We want to find the pressure at which the lattice parameter c of CoRuSi4 (R-3m) reaches 20.430 Å, within 0.020 Å. To answer this, we run PBE calculations in CP2K. The settings open to us are limited to 0, 5, 10 and 20 GPa, so only these can be considered.

The first run, at 0 GPa, gives 20.622 Å. We know that pressure usually shortens the lattice parameters. With the current value too high, this points to 10 GPa as the next setting, and the run there gives 20.372 Å.

The target lies between the results at 0 GPa and 10 GPa, so we try 5 GPa, which lies between them. It gives 20.493 Å. No available setting meets the target of 20.430 Å. It lies between the results for the neighbouring settings 5 GPa and 10 GPa, yet both miss it by more than the tolerance. The best we can offer is 10 GPa, which gives 20.372 Å, and a linear interpolation puts the target at roughly 7.6 GPa.